Target volume per atom of Ti5TlS8 (C2/m) and the corresponding biaxial strain in the (001) plane

Calculations with r2SCAN in VASP were used to find the biaxial strain in the (001) plane at which Ti5TlS8 (C2/m) attains a volume per atom of 18.54 Å³, within 0.05 Å³. Runs are restricted to the settings -2.4, -1.2, 0, +1.2 and +2.4 %.

A first run was made at 0 % and gave 18.80 Å³. The result up to this point was too high. This, together with the fact that stretching a crystal usually gives it more volume, led to -1.2 % being calculated next, and 18.55 Å³ was obtained. This lies within the tolerance, and the search was ended after two runs.